**Locating a given band gap among crystals that contain nitrogen**

To identify which of 10 crystals that contain nitrogen had a band gap of 1.73 eV within 0.07 eV, the candidates were calculated individually with PBE in Quantum ESPRESSO 7.5. These calculations were performed on structures relaxed in advance with LDA. The mean atomic mass of each candidate was already known and is listed in the following table.

```
candidate,mean atomic mass (u)
Ga6AsP2N3 (P31m),49.77
ScAlN2 (P-6m2),24.99
HfNbN2 (P3m1),74.85
GaN (wurtzite),41.87
AlGaInN3 (P2_1),42.26
ZrN (rock salt),52.62
Mn6ZnAuN2 (P4/mmm),62.00
ScAlN2 (R-3m),24.99
Sc2AlInN4 (P2/m),35.97
CrWMo2N4 (P-3m1),60.47
```

The choice of candidates was guided by earlier results for crystals that contain nitrogen, in which the band gap was mostly smaller where the mean atomic mass was higher.

The first calculation, for Ga6AsP2N3, yielded 0.00 eV.

The value lay below the target, so the search moved to a lower mean atomic mass. For ScAlN2 (P-6m2), with 24.99 u, the calculation gave 1.77 eV.

The value agreed with the target of 1.73 eV, so this crystal was taken as the one sought.